Among 10 films with (001) faces, we seek one with a work function of 4.40 eV within 0.04 eV. The work function is calculated for one candidate at a time with PBEsol in GPAW. The mean nearest-neighbour distance of each candidate, known from earlier calculations, is listed below.

```
candidate      crystal structure                     film  mean nearest-neighbour distance (Å)
Co4BP3(001)                    –   11 Å, B at the surface                               2.1235
Ta3Nb2C5(001)                  –  11 Å, Nb at the surface                               2.1731
NbGaSi2(001)                P2_1                   15.0 Å                               2.5442
TiAl(001)                   C2/m                    4.3 Å                               2.6588
AlCo(001)                  P2_13                    6.8 Å                               2.3630
NbGe2(001)                I4/mmm                    4.2 Å                               2.6124
Al4CuRh(001)                   –  13 Å, Rh at the surface                               2.5486
PtSn4(001)                  Ccce                    6.4 Å                               2.6417
Cu(001)                      fcc                    8.9 Å                               2.5004
Ti2FeS4(001)                C2/m                   10.1 Å                               2.2686
```

For films with (001) faces, prior data suggest that the mean nearest-neighbour distance and the work function move in opposite directions: a larger mean nearest-neighbour distance mostly coincides with a smaller work function. This relation is used to guide the search.

The initial candidate, Co4BP3(001), returns a work function of 4.94 eV.

This result is too high, so a crystal with a larger mean nearest-neighbour distance is chosen next: AlCo(001), with a mean nearest-neighbour distance of 2.3630 Å. It gives 4.62 eV.

The linear estimate based on the preceding two results gives a mean nearest-neighbour distance of roughly 2.5277 Å. We therefore calculate NbGaSi2(001) (2.5442 Å), the closest remaining candidate, and obtain 4.50 eV.

The value lies above the target. The next candidate, NbGe2(001), has a larger mean nearest-neighbour distance of 2.6124 Å and gives 4.40 eV.

Accordingly, this is the crystal in question, and the search ends here.